## Required strain along [0001] under uniaxial stress for a target minimum direct gap in Ga3InO6 (R3)

Task: find the strain along [0001] under uniaxial stress at which the minimum direct gap of Ga3InO6 (R3) reaches 3.62 eV, within 0.01 eV. Calculations use HSE06@PBE in GPAW 26.7.0. The input structures had already been relaxed using PBE. The calculations cover -1.2, 0, +1.2 and +2.4 %. No other settings are available.

First run, at +2.4 %: 3.38 eV. Run one was made at an extreme setting and came out too low. That leaves settings on one side only. 0 % is next, with a result of 3.55 eV. By a straight line through the last two results, the target lies at about -1.0 %. Closest setting: -1.2 %. It gives 3.62 eV. That meets the target of 3.62 eV within the tolerance. No further runs are needed.